## Locating a target band gap for ZrTi2Pb3O9 (Cmm2) by scanning the strain along [010] under uniaxial stress

Using Quantum ESPRESSO at the PBE level, we search for the strain along [010] under uniaxial stress that brings the band gap of ZrTi2Pb3O9 (Cmm2) to 2.13 eV within 0.01 eV. We considered exclusively the values 0, +1.2, +2.4 and +3.6 %.

At 0 %, the initial calculation yields 2.22 eV. An initial calculation at the limit of the range gave a value above the target. Only settings in one direction are therefore left, and +1.2 % follows with 2.20 eV.

Moving further in the same direction, we run at +3.6 % and obtain 2.13 eV. Agreement with the target of 2.13 eV is within the tolerance, which concludes the search after three runs.